Among 16 crystals that contain cadmium, we looked for a crystal with a minimum direct gap of 0.431 eV, within 0.100 eV. Each candidate was calculated separately with PBEsol in GPAW. The crystal structures had been relaxed beforehand with PBE. Before the search, the mean atomic mass of every candidate was already known. The values are listed here.

\begin{tabular}{lrr}
\hline
candidate & structure & mean atomic mass (u) \\
\hline
Zn2Cd3S5 & Cm & 63 \\
CdF2 & fluorite & 50 \\
ZnCdSn2O6 & R3 & 51 \\
Cs2CdFeC6N6 & Fm-3m & 37 \\
Cd2PbSe2S & Imm2 & 104 \\
Al4CdSnO8 & F-43m & 33 \\
Cd3Br4F2 & I4/mmm & 77 \\
MgCd2Te3 & P3m1 & 105 \\
Cd2Sb2O7 & Fd-3m & 53 \\
ZnCd5SeS5 & P3m1 & 72 \\
HgCdTe2 & P1 & 142 \\
TiCd2GeO6 & R3 & 44 \\
Sr3Nb2CdO9 & P-3m1 & 47 \\
CdPbS2 & Pmn2\_1 & 96 \\
Zn2CdS3 & P3m1 & 57 \\
Mg2Cd2HgSe5 & P3m1 & 87 \\
\hline
\end{tabular}

Among crystals that contain cadmium, earlier results indicated that the minimum direct gap was mostly smaller where the mean atomic mass was higher. The search was guided by this. The first candidate was MgCd2Te3, whose minimum direct gap came out at 0.882 eV. That was too high, so a crystal with a higher mean atomic mass came next: HgCdTe2, whose mean atomic mass was 142 u. It gave 0.394 eV. This was the crystal we had been looking for, and the search ended there.